### A crystal with a chosen shear modulus among crystals that contain molybdenum

The goal here is to find, among 9 crystals that contain molybdenum, one with a shear modulus of 31.7 GPa, within 3.0 GPa. Candidates were calculated one after another with MACE-MPA-0 in MACE 0.3.16. The formation energy of each candidate is known from earlier calculations and listed below.

```
candidate  structure  formation energy (eV/atom)
Ru4WMo3        P-6m2                       0.078
Mo3Sb2          R-3m                       0.165
Nb3W2Mo         P3m1                      −0.059
WMo2Si6         Immm                      −0.459
CuPtRuMo9       P4mm                       0.101
NbCo4Mo        F-43m                      −0.061
TaMoC2         P-6m2                      −0.199
Ta2VMoC2        P3m1                      −0.464
TiMoN         I4_1md                      −0.882
```

The choice is guided by earlier results for crystals that contain molybdenum. In these, crystals with a higher formation energy mostly have a lower shear modulus.

First in line is Nb3W2Mo. Its shear modulus is 80.0 GPa. That is too high, so a crystal with a higher formation energy comes next: Mo3Sb2, with a formation energy of 0.165 eV/atom. It gives 30.8 GPa. That matches the target of 31.7 GPa, and the search ends with this crystal.